Our goal is a crystal with a band gap of 1.96 eV, allowing 0.10 eV either way. There are 9 crystals of space group R3m to choose from, and each calculation, done with HSE06@PBE in GPAW, covers one of them. A relaxation with PBE provided the crystal structures for these calculations. We already know the mean atomic mass of every candidate, as listed below.

\begin{tabular}{lr}
\hline
candidate & mean atomic mass (u) \\
\hline
KNbO3 & 36.0 \\
ZnAlTlO4 & 51.5 \\
NaAsSeS & 52.2 \\
ZnCd4Se5 & 91.0 \\
Cd2TeSe & 107.8 \\
GaSbN2 & 54.9 \\
Si4GeSnN8 & 29.7 \\
GaBPN & 31.4 \\
NaSbSeS & 63.9 \\
\hline
\end{tabular}

This trend holds for crystals of space group R3m in earlier results: a higher mean atomic mass mostly comes with a smaller band gap. It helps us decide which candidate to try. Starting with ZnAlTlO4, we get 2.36 eV. That's above the target. Next is GaSbN2, whose mean atomic mass is higher at 54.9 u, and it gives 0.83 eV. Being below the target, the result points to a lower mean atomic mass. For NaAsSeS (mean atomic mass 52.2 u), the calculation gave 1.55 eV. The search ends without finding a suitable crystal. By our rule and the values computed so far, the mean atomic mass should lie between 51.5 u and 52.2 u, yet none of the remaining candidates falls there. The closest result was for ZnAlTlO4, which gave 2.36 eV.